Searching crystals that contain oxygen for a target band gap

Goal: a band gap of 3.520 eV ± 0.200 eV among 12 crystals that contain oxygen. Candidates are calculated one by one (SCAN, VASP 6.6.1). From earlier calculations, the candidates have the following formation energies.

```
candidate  structure  formation energy (eV/atom)
Mg4SiGeO8      F-43m                      -2.881
Ba3PbO4         Amm2                      -2.479
ZnSnO3          C2/m                      -1.789
Ba2ZrSnO6      Fm-3m                      -3.141
ScIn3O6           Cm                      -2.295
MgCd3O4         Amm2                      -1.577
KNa3O2         Pn-3m                      -1.280
GaInO3           R3m                      -1.632
Si2GeSnO8       Cmmm                      -2.328
Al2SnPbO6     P4/mmm                      -2.126
HfSi2SnO8       Cmmm                      -2.769
Ca2TiSnO6     P4/mmm                      -2.912
```

For crystals that contain oxygen, earlier results link a higher formation energy mostly to a smaller band gap. The next candidate is picked accordingly. For Ba3PbO4, tried first, the band gap comes out at 2.206 eV. Too low, hence Mg4SiGeO8, with formation energy -2.881 eV/atom, which is lower. It gives 4.710 eV. A linear estimate places the target near a formation energy of -2.690 eV/atom. Of the remaining candidates, HfSi2SnO8 (-2.769 eV/atom) is closest and yields 3.620 eV. The result meets 3.520 eV within the tolerance, and this crystal is the one looked for.